### Log: lattice parameter b of CsCu2Br3 (Cmcm) as a function of pressure

Target for CsCu2Br3 (Cmcm): a lattice parameter b of 11.5647 Å, within 0.0700 Å. I change the pressure and calculate each setting with PET-OMAD-S in UPET. Runs are possible at 0, 1, 2 and 3 GPa and at no other setting.

Starting at 0 GPa, I get 12.8333 Å. The current value is too high, and pressure usually shortens the lattice parameters. That points me to 1 GPa, which came out at 12.0165 Å. By a straight line through the last two results, the target lies at about 1.6 GPa. I ran the nearest setting, 2 GPa, and got 11.7230 Å. Drawing a straight line through the last two points puts the target near 2.5 GPa. At 3 GPa, the nearest available, the result is 11.5195 Å. That matches 11.5647 Å within tolerance. Done.